# Finding the pressure at which BiSbTe2Se (R3m) reaches a chosen density

The aim here is to find the pressure at which the density of BiSbTe2Se (R3m) reaches 7.783 g/cm³, within 0.070 g/cm³. This is done with calculations using PBE+D3(BJ) in VASP. It should be kept in mind that runs are possible only at 0, 1.5, 3 and 6 GPa.

At 3 GPa, the first calculation gives 7.651 g/cm³. At this stage the value is too low. Since pressure raises the density, the search moved to 6 GPa, and the calculation there gave 8.001 g/cm³. The search ends without a match. The results for 3 GPa and 6 GPa bracket the target of 7.783 g/cm³, but both are outside the tolerance, and there is no setting between them. The nearest result is 7.651 g/cm³, from 3 GPa. Drawing a straight line between the two results gives an estimate of about 4.1 GPa for the target.